Which of the crystals of space group P4/nmm has the wanted maximum zone-centre phonon frequency without LO shift?

Using UPET 0.3.1 with PET-OMat-S, we calculate the maximum zone-centre phonon frequency without LO shift of 9 crystals of space group P4/nmm one at a time until one comes within 6.0 cm⁻¹ of 325.7 cm⁻¹. For reference, the following table lists the volume per atom of each candidate, taken from earlier calculations.

| candidate | volume per atom (Å³) |
|---|---|
| ZrBrCl | 23.96 |
| TiBrCl | 22.77 |
| ThBi2 | 32.55 |
| HfBrCl | 22.59 |
| CoWAs | 13.72 |
| InBi | 31.42 |
| TaCu | 15.34 |
| TiCuMo | 14.66 |
| NaTiAs | 21.38 |

Earlier results for crystals of space group P4/nmm show that those with a larger volume per atom mostly have a lower maximum zone-centre phonon frequency without LO shift, which helps guide the choice here. We begin with ThBi2, whose maximum zone-centre phonon frequency without LO shift comes out as 108.0 cm⁻¹. That is too low, so we turn to a crystal with a smaller volume per atom: CoWAs, whose volume per atom is 13.72 Å³. It gives 326.3 cm⁻¹. So this crystal is the one sought, found in two runs.